# Screening crystals of space group Pa-3 for a target volume per atom

This section searches 9 crystals of space group Pa-3 for one with a volume per atom of 18.98 Å³, within 0.60 Å³, calculating one candidate at a time with PET-OMAD-S in UPET.

The following table lists the known mean atomic mass of every candidate.

| candidate | mean atomic mass (u) |
|---|---|
| SnO2 | 50 |
| PtN2 | 74 |
| PtSe2 | 118 |
| CuBr | 72 |
| NiP2 | 40 |
| MgH2 | 9 |
| GeO2 | 35 |
| PtBi2 | 204 |
| InAs | 95 |

Since earlier results for crystals of space group Pa-3 show a larger volume per atom mostly where the mean atomic mass is higher, the candidates are chosen with this in mind. For InAs, the first candidate, the result is 25.64 Å³. This is too high, so a crystal with a lower mean atomic mass comes next: NiP2, whose mean atomic mass is 40 u. It gives 13.13 Å³. According to a straight line through the last two results, the target corresponds to a mean atomic mass near 66 u. CuBr, whose mean atomic mass of 72 u is closest among those left, yields 19.36 Å³. With this crystal found, the search is complete after three runs.